Here's the question: at which shear strain between [11-20] and [0001] does the mean nearest-neighbour distance of HfMoN2 (P-6m2) reach 2.1828 Å, to within 0.0009 Å? We answer it with PBEsol calculations in VASP. Here the choice is fixed in advance: a run is possible at 0, +0.75, +1.5 and +2.25 % and at no other setting.

Starting with 0 %, the result is 2.1893 Å. Look at where we started: an end of the range, and the value was already too high. Only one direction is left, so we go to +1.5 %, which gives 2.1770 Å. If the change were linear, the target would be at about +0.79 %. Nearest to that is +0.75 %, and the run there gives 2.1831 Å. Close enough to 2.1828 Å, and the search ends after three runs.